**Search among crystals of space group R3m that contain sulfur for a specified band gap**

The aim is to identify, among 12 crystals of space group R3m that contain sulfur, one whose band gap equals 0.47 eV within 0.06 eV. Each candidate is calculated separately in SIESTA 5.4.2 using PBEsol+D3(BJ).

Earlier calculations provide the formation energy for every candidate, as given in the following table.

| candidate | formation energy (eV/atom) |
|---|---|
| CdHg3S4 | −0.422 |
| Mg3BeHg3S7 | −0.884 |
| In2SeS | −0.538 |
| GaHgSbS | −0.333 |
| Al2SeS | −0.774 |
| CdZnS2 | −0.741 |
| MgCd3Se2S2 | −0.764 |
| GaInS2 | −0.686 |
| Mg4CdTeS4 | −1.203 |
| Zn7Se3S4 | −0.741 |
| Ga2SeS | −0.645 |
| MgHg3Se2S2 | −0.523 |

The search is guided by earlier results for crystals of space group R3m that contain sulfur: in these, a higher formation energy is mostly accompanied by a smaller band gap. The initial calculation, for GaHgSbS, returns 0.00 eV. With the value too low, MgHg3Se2S2 is chosen next for its lower formation energy of −0.523 eV/atom. The calculation returns 0.00 eV. This lies below the target. With its lower formation energy of −0.741 eV/atom, CdZnS2 is calculated next and gives 1.52 eV. A linear estimate from the two most recent results places the target near a formation energy of −0.590 eV/atom. The closest remaining candidate is In2SeS (−0.538 eV/atom), which yields 0.47 eV. The deviation from the target is within the tolerance, which identifies this crystal as the one sought.